# Screening arsenic-doped crystals for a specified substitution energy

The question in this section is which of 14 arsenic-doped crystals has a substitution energy of 3.2 eV, to within 0.1 eV. The substitution energy was calculated one candidate at a time with r2SCAN+D3(BJ) in the unnamed plane-wave code.

For each of the candidates, the change in volume per atom is known from previous calculations. These values are given below.

| candidate | crystal structure | defect | change in volume (%) |
|---|---|---|---|
| Bi2Sb4Te9 | Cm | As-doped, cell of 30 atoms | -2.11 |
| HfSeS | P-3m1 | As-doped, cell of 48 atoms | -0.36 |
| Ga3Se2S | P3m1 | As-doped, cell of 36 atoms | -0.83 |
| Ge3Sn | Pmn2_1 | As-doped, cell of 32 atoms | -0.70 |
| Ta2Se3S | P3m1 | As-doped, cell of 24 atoms | -0.77 |
| HfTe2 | CdI2 type | As-doped, cell of 27 atoms | -1.82 |
| WS2 | R3m | As-doped, cell of 36 atoms | -0.37 |
| TiMo3Te2Se6 | Imm2 | As-doped, cell of 24 atoms | -0.41 |
| W2Mo2Te5Se3 | Pm | As-doped, cell of 24 atoms | -2.32 |
| Sb2S3 | C2/m | As-doped, cell of 30 atoms | -2.61 |
| YN | rock salt | As-doped, cell of 54 atoms | 2.38 |
| MoSeS | P-6m2 | As-doped, cell of 24 atoms | -0.37 |
| WMo2SnTe8 | Pm | As-doped, cell of 24 atoms | -1.61 |
| KNaSe | half-Heusler | As-doped, cell of 24 atoms | 1.10 |

For arsenic-doped crystals, earlier results suggest that a larger change in volume per atom usually goes with a higher substitution energy. This trend helped to decide which candidate to try next. For the first candidate, As-doped W2Mo2Te5Se3, the substitution energy is 0.6 eV. The value is below the target, so the next candidate has a larger change in volume per atom. This is As-doped KNaSe (1.10 %), which gives 3.2 eV. This is within the tolerance, so this crystal is the one that was being looked for.